For TaAlO4 (Cmmm), the task is to tune the pressure until the lattice parameter c is 2.9585 Å to within 0.0010 Å. The calculations were done with PET-OMAD-S in UPET. Runs are limited to 0, 3, 6 and 9 GPa, and no other settings are available.

At 0 GPa, the first calculation comes out at 2.9812 Å. The value so far is too high. Since pressure usually shortens the lattice parameters, the next setting to try is 6 GPa, which gave 2.9655 Å. A straight-line fit to the last two runs points to about 8.7 GPa. The nearest setting is 9 GPa, with a result of 2.9580 Å. That sits within the tolerance of the target, so no further runs are needed. Total: three runs.